## Finding the share of W replaced by Nb that gives W2SeS3 (single layer) a set lattice parameter b

Goal: a lattice parameter b of 5.570 Å ± 0.010 Å for W2SeS3 (single layer), by varying the share of W replaced by Nb. Calculations: PBE, VASP. The search is restricted to the settings 0, 25, 50, 75 and 100 %.

The first run, at 50 %, gives 5.734 Å. This is too high. To find the direction, a second run at 0 % gives 5.571 Å. This is within the tolerance of the target, so the search ends.